Using LDA in CP2K 2026.2, we look for the biaxial strain in the (0001) plane at which Si3Ge3N8 (R3) has a minimum direct gap of 3.3 eV, give or take 0.1 eV. We can only run the calculation at 0, +0.75, +1.5 and +2.25 %.

Our first run is at 0 % and gives 3.6 eV. A first run at the outermost setting gave a value that was too high. The only way to go from there is toward the other end, so we tried +0.75 % next and got 3.5 eV. The linear estimate from the last two runs is about +2.25 %. The nearest setting we can use is +2.25 %, and it gives 3.0 eV. A linear estimate based on the last two runs gives about +1.35 %. The closest available choice is +1.5 %, which yields 3.3 eV. That falls within the tolerance, which finishes the search after four runs.